# Finding the biaxial strain in the (010) plane that gives ZrTi2Pb3O9 (Pm) the wanted density

The question here is at which biaxial strain in the (010) plane the density of ZrTi2Pb3O9 (Pm) reaches 7.800 g/cm³, within 0.010 g/cm³. I answer it with calculations using PBEsol in VASP. Runs are possible only at the following settings: 0, +1, +2 and +3 %.

First run: at 0 %, the value is 8.005 g/cm³.

The value so far is too high. Since stretching a crystal usually lowers its density, the next run moves to +1 %, which gives 7.902 g/cm³.

From the last two runs, a linear estimate gives +2.0 %. The closest setting available is +2 %, and it gives 7.803 g/cm³.

With this result inside the tolerance, the search is complete after three runs.